### LuYAl2O6 (I-42m): lattice parameter a controlled by pressure

The aim was to find the pressure for which the lattice parameter a of LuYAl2O6 (I-42m) equals 5.2229 Å within 0.0090 Å. All runs used PBE in VASP. Calculations are available only at the following settings: 0, 5, 10, 15 and 20 GPa.

The first setting, 15 GPa, gives a value of 5.0889 Å. It is known that pressure usually shortens the lattice parameters. As the value so far was too low, the search moved to 5 GPa, where the result was 5.1734 Å. Drawing a straight line through the two most recent runs gives an estimate of about −0.9 GPa. The nearest setting available is 0 GPa, which yields 5.2243 Å. At 0 GPa, the result of 5.2243 Å lies within the tolerance, and the search ends after three runs.